We looked for a crystal among 11 crystals with the rutile structure whose formation energy is -2.669 eV/atom, with a tolerance of 0.100 eV/atom. Each candidate was calculated in turn with LDA in SIESTA 5.4.2.

For each candidate, the mean nearest-neighbour distance is known from previous calculations:

```
candidate	mean nearest-neighbour distance (Å)
WS2	2.34
Na2O	2.24
ZnF2	1.98
SiS2	2.24
GeS2	2.37
SnS2	2.53
CuO2	1.87
MgF2	1.96
PbSe2	2.78
GeO2	1.89
PbS2	2.65
```

For crystals with the rutile structure, a larger mean nearest-neighbour distance usually goes along with a higher formation energy, based on earlier results. This helped us choose the next candidate.

The first candidate is PbS2, and its formation energy comes out as -0.018 eV/atom. The value is above the target, so we picked ZnF2, which has a smaller mean nearest-neighbour distance (1.98 Å). Its result is -2.615 eV/atom. Since this is within the tolerance of the target, we can stop here.